**Matching a wanted band gap within a set of crystals of space group Pmn2_1**

To find a crystal with a band gap of 5.3 eV, within 0.2 eV, among 15 crystals of space group Pmn2_1, we calculate the band gap of the candidates one by one, with HSE06@PBE in GPAW. The structures used here were not relaxed with the same method. They had been relaxed earlier with PBEsol.

The table below lists the known mean atomic mass of each candidate.

```
candidate   mean atomic mass (u)
In2SbCl                     96.7
CdSO4                       34.7
Ga2AsCl                     62.5
In2TeS                      97.3
GeSnO4                      42.6
InAlSb2                     96.3
HfSnO4                      60.2
AgSbF4                      50.9
Li3AsO4                     20.0
AlBP2                       24.9
MgHg2S3                     86.9
MgZnSe2                     61.9
Ba2CdHgSe4                 112.9
CdHgS2                      94.3
CdSe4S                      76.7
```

Earlier results for crystals of space group Pmn2_1 show that those with a higher mean atomic mass mostly have a smaller band gap, and this guides the choice.

The first candidate is HfSnO4, and its band gap comes out as 4.1 eV.

The value falls short, so we go to CdSO4, whose mean atomic mass of 34.7 u is lower. We obtain 5.2 eV.

This crystal satisfies the requirement, and we can stop after two runs.